### Which number of layers gives Zr2HfSe6 (R-3) the required band gap

The task is to find the number of layers at which the band gap of Zr2HfSe6 (R-3) reaches 0.364 eV, within 0.007 eV. LDA calculations in GPAW provide the answer. These calculations use structures previously relaxed with r2SCAN+D3(BJ). The setup permits calculations at 1, 2, 3 and 4 layers and at no other settings.

The first run, at 2 layers, gives 0.396 eV. That is too high, and one run does not show which way to go, so the second run uses 1 layer. It gives 0.480 eV. That moves away from the target, so we switch to 3 layers on the other side and get 0.361 eV. That result meets the tolerance, and the search ends after three runs.